Which of 15 crystals of space group I4_1md has a mean nearest-neighbour distance of 1.8680 Å, within 0.0300 Å? I calculate the mean nearest-neighbour distance with PBEsol in VASP 6.6.1, one candidate at a time. The candidates and their known mean atomic mass are as follows.

| candidate | mean atomic mass (u) |
|---|---|
| Ga2TeSe2 | 85.0 |
| V2TeO2 | 52.3 |
| IrWO4 | 73.3 |
| V2SeO2 | 42.6 |
| TaVO4 | 49.3 |
| TiVO4 | 27.1 |
| ZrSnO4 | 45.7 |
| NbP | 61.9 |
| TaRhO4 | 58.0 |
| LaAlGe | 79.5 |
| GePbO4 | 57.3 |
| MnCr2O4 | 31.8 |
| TaN | 97.5 |
| Sr2S3 | 54.3 |
| V2SO2 | 33.2 |

For crystals of space group I4_1md, earlier results link a higher mean atomic mass to a larger mean nearest-neighbour distance in most cases. I pick candidates with this in mind. For TaVO4, the first candidate, the mean nearest-neighbour distance comes out as 1.9703 Å. Above the target. A crystal with a lower mean atomic mass comes next, V2SeO2 with 42.6 u, giving 1.9774 Å. With V2SeO2 the result went the wrong way, which shows that the mean atomic mass is not the only factor. I carry on. Since the result was above the target, I moved to a lower mean atomic mass and tried MnCr2O4 (31.8 u), which gave 1.9811 Å. The result for MnCr2O4 moved away from the target, against the rule of thumb, so the mean atomic mass is not all that counts. I continue the search. Since the result is too high, we move to TiVO4, whose mean atomic mass of 27.1 u is lower. Its result is 1.8550 Å. The result lies within the tolerance, so this crystal is the one sought.